The question is which of 9 crystals of space group P-3m1 has a density of 5.33 g/cm³, within 0.10 g/cm³. To answer it, the density is calculated with rev-vdW-DF2 in VASP 6.6.1, one candidate after the other. The known values of the mean atomic mass for all candidates are as follows.

```
candidate   mean atomic mass (u)
MoSnS4                      57.1
Ni2Ge2O5                    38.1
ZrHf2S6                     71.2
InGe2BiTe5                 123.0
ScBN2                       20.9
HfMoN2                      75.6
AlAg                        67.4
AsS                         53.5
Co2PtSi6                    53.5
```

Earlier results indicate that, for crystals of space group P-3m1, the density is mostly higher where the mean atomic mass is higher. The choice of candidates follows this pattern.

For Co2PtSi6, the first candidate, the calculated density is 6.41 g/cm³.

This is too high, so a crystal with a lower mean atomic mass is tried next: Ni2Ge2O5, whose mean atomic mass is 38.1 u. It gives 5.27 g/cm³.

This crystal meets the target within the tolerance, which ends the search after two runs.